# Screening of films with (110) faces for a target ionisation energy

An ionisation energy of 4.84 eV, within 0.10 eV, is sought among 10 films with (110) faces. For this purpose, the candidates are calculated individually with VASP at the PBE level.

For each candidate, the band gap has been obtained in earlier calculations. These values are collected in the table below.

| candidate | crystal structure | film | band gap (eV) |
|---|---|---|---|
| HfSiO4(110) | I4_1/amd | 9.4 Å | 4.421 |
| ZnBeSe2(110) | I-42d | 7.8 Å | 2.659 |
| CsRbGeF6(110) | F-43m | 6.4 Å | 5.986 |
| Na2Se(110) | antifluorite | 14.5 Å | 1.938 |
| AlHO2(110) | Pnma | 4.1 Å | 3.930 |
| Cs2GaAgF6(110) | Fm-3m | 12.7 Å | 2.671 |
| ZnBeO2(110) | I-42d | 6.1 Å | 2.605 |
| ZnO(110) | zinc blende | 4.9 Å | 1.505 |
| SiGeO4(110) | I4_1md | 8.7 Å | 2.789 |
| PbTe(110) | rock salt | 18.6 Å | 0.809 |

For films with (110) faces, a larger band gap has been found in earlier results to go mostly with a higher ionisation energy, and the selection was guided accordingly. The calculation for SiGeO4(110), chosen as the first candidate, gives 8.39 eV. As the value exceeds the target, a candidate with a smaller band gap is chosen, namely PbTe(110) (0.809 eV), which yields 4.78 eV. As this value lies within the tolerance of the target, the search among the crystals was concluded with this candidate.